Among 10 crystals that contain silicon, the task is to identify a crystal whose minimum direct gap equals 2.770 eV within 0.200 eV. Each candidate in turn is calculated with WC in SIESTA. All structures entering these calculations had previously been relaxed with r2SCAN. For all candidates the mean atomic mass is available in advance, as shown below.

```
candidate        structure  mean atomic mass (u)
ZnCdSiGeO6              R3                  37.4
SiO2                  C2/c                  20.0
SiGe2Sn3N8              Pm                  45.8
InSiP                  R3m                  58.0
Si5GeP8                 Cc                  32.9
Si5Sn               P2_1/m                  43.2
Si7Ge                   Pm                  33.7
MgZn2CdSi2O8            C2                  32.3
KGaSiO4               P6_3                  28.7
NbRhSi        half-Heusler                  74.6
```

Earlier results suggest a useful rule for crystals that contain silicon: where the mean atomic mass is higher, the minimum direct gap is mostly smaller. The search followed this rule in choosing candidates.

Starting with NbRhSi, the calculated minimum direct gap is 0.756 eV. As this is below the target, the next candidate is InSiP, whose mean atomic mass of 58.0 u is lower. Its calculation yields 0.794 eV. The value falls short of the target, and the search therefore moves to a lower mean atomic mass. For SiGe2Sn3N8, with a mean atomic mass of 45.8 u, the result is 1.062 eV. This is too low, so a crystal with a lower mean atomic mass is tried next: MgZn2CdSi2O8, whose mean atomic mass is 32.3 u. It gives 2.708 eV. With this result the search is complete: this crystal is the one that was looked for, and it took four runs to find it.